Searching crystals that contain titanium for one with the wanted maximum zone-centre phonon frequency without LO shift

Here is how I searched 15 crystals that contain titanium for a maximum zone-centre phonon frequency without LO shift of 269.32 cm⁻¹, to within 20.00 cm⁻¹. Each candidate was calculated separately with rev-vdW-DF2 in VASP. For each candidate, the volume per atom is known from calculations done before:

\begin{tabular}{lr}
\hline
candidate & volume per atom (Å³) \\
\hline
TiSeS (P3m1) & 20.2 \\
MgTiO3 (P4mm) & 12.5 \\
TiS2 (CdI2 type) & 18.7 \\
TiSiC2 (P-6m2) & 11.4 \\
TiSiTe2 (Pmm2) & 25.0 \\
TiSO (P3m1) & 15.2 \\
TiH2 (I4/mmm) & 7.1 \\
TiAlPt2 (P4/mmm) & 14.8 \\
HfTiS4 (P-3m1) & 20.4 \\
TiB2 (P6/mmm) & 8.5 \\
TiGe3 (I4/mmm) & 17.3 \\
MgTiSe3 (P4mm) & 28.5 \\
TiN (rock salt) & 9.5 \\
TiSe2 (CdI2 type) & 21.4 \\
TiTaS4 (P-3m1) & 18.9 \\
\hline
\end{tabular}

Earlier results for crystals that contain titanium show that those with a larger volume per atom mostly have a lower maximum zone-centre phonon frequency without LO shift, so I used that to guide my choice.

For TiSeS, my first calculation, I got 353.08 cm⁻¹. Too high. Next I took TiSe2, whose volume per atom is larger (21.4 Å³), and got 297.24 cm⁻¹. The result exceeded the target, and a candidate with a larger volume per atom was chosen, TiSiTe2 at 25.0 Å³. This gave 263.94 cm⁻¹. So this one fits, and I did not need to look further.